From a pool of 13 crystals that contain lead, one candidate at a time is calculated with MACE-MPA-0 in MACE, with the goal of finding an elastic constant C11 of 104 GPa to within 10 GPa. The table below gives the formation energy of each candidate, taken from previous calculations.

| candidate | formation energy (eV/atom) |
|---|---|
| Ti2SnPb3O9 (P4mm) | -2.163 |
| SrGe2PbO6 (P4/mmm) | -1.895 |
| Ga2HgPb2O6 (R-3m) | -1.198 |
| MgSnPbTe3 (P3m1) | -0.512 |
| ZnPb2S3 (I4/mmm) | -0.476 |
| MnCu2PbS4 (I-42m) | -0.363 |
| FeCoCuPb (F-43m) | 0.433 |
| Ba2Hf3PbO9 (P4/mmm) | -3.252 |
| Ba2TiPbO6 (Fm-3m) | -2.520 |
| BePbS2 (R3m) | -0.524 |
| MgAl2PbO6 (P4/mmm) | -2.115 |
| Ni6Pb2B (P-62m) | 0.057 |
| Ti4ZnPbC2 (P-6m2) | -0.591 |

The choice of candidates is guided by the observation, from earlier results for crystals that contain lead, that a higher formation energy tends to coincide with a lower elastic constant C11.

The initial calculation, for Ba2TiPbO6, returns an elastic constant C11 of 227 GPa. As this exceeds the target, a crystal with a higher formation energy is chosen next: Ga2HgPb2O6, with -1.198 eV/atom, which gives 99 GPa. This crystal thus satisfies the target, and the search ends after two runs in total.